This search concerned the biaxial strain in the (0001) plane needed for Zn8Se3S5 (P3m1) to reach a mean nearest-neighbour distance of 2.3784 Å, within 0.0009 Å. The mean nearest-neighbour distance was calculated with Stillinger-Weber, using LAMMPS. Runs were possible at -2, -1, 0, +1 and +2 % and at no intermediate or further settings.

At 0 %, the first run gave 2.3689 Å.

Because stretching a crystal usually moves its atoms apart, and the value obtained so far was too low, the appropriate next setting was +2 %. It gave 2.3780 Å. This met the target within the tolerance, which concluded the search.